## Finding the biaxial strain in the (001) plane that gives NbV2MoO8 (Pmmm) a desired mean nearest-neighbour distance

We want to find the biaxial strain in the (001) plane at which NbV2MoO8 (Pmmm) has a mean nearest-neighbour distance of 1.954 Å, to within 0.002 Å, using PBE calculations in Quantum ESPRESSO. Calculations are available only at the following settings: -1.6, -0.8, 0, +0.8 and +1.6 %.

Starting at 0 %, the result is 1.977 Å. The value so far is too high. Since stretching a crystal usually moves its atoms apart, the next setting to try is −0.8 %, which gives 1.965 Å. From a linear estimate based on the last two runs, the target should be reached near −1.53 %. The closest setting we can use is −1.6 %, and it yields 1.953 Å. With that, the target is met within the tolerance, and the search ends.